### Share of Mo replaced by Hf as a control on the lattice parameter c of TiTa3Mo4 (Cmm2)

Using MACE-MPA-0 in MACE 0.3.16, we look for the share of Mo replaced by Hf that brings the lattice parameter c of TiTa3Mo4 (Cmm2) to 17.963 Å, allowing a tolerance of 0.010 Å. No settings other than 0, 6.25, 12.5 and 25 % were considered in the runs.

We begin at 6.25 %, where the calculation yields 17.925 Å. As the result is too low and the direction of change is not yet known, a second calculation at 12.5 % follows, giving 17.998 Å. The search ends without a suitable setting. The target, 17.963 Å, falls between the results for 6.25 % and 12.5 %, two adjacent settings, and neither lies within the tolerance. The nearer result is that of 12.5 %, at 17.998 Å. Interpolating linearly between them suggests the target would be reached near 9.5 %.